This search looks for the biaxial strain in the (001) plane that gives Zr3Ag (Cu3Au type) a mean nearest-neighbour distance of 3.0933 Å, with a tolerance of 0.0020 Å. All runs use r2SCAN in VASP 6.6.1. Runs are available only at -1.5, -1, -0.5 and 0 %.

The search starts at 0 %, which gives 3.1103 Å.

So far the value was too high. The next setting, -0.5 %, lies on the side indicated by the fact that stretching a crystal usually moves its atoms apart. Its result was 3.0947 Å.

After two runs, the setting -0.5 % gives 3.0947 Å, which meets the target of 3.0933 Å.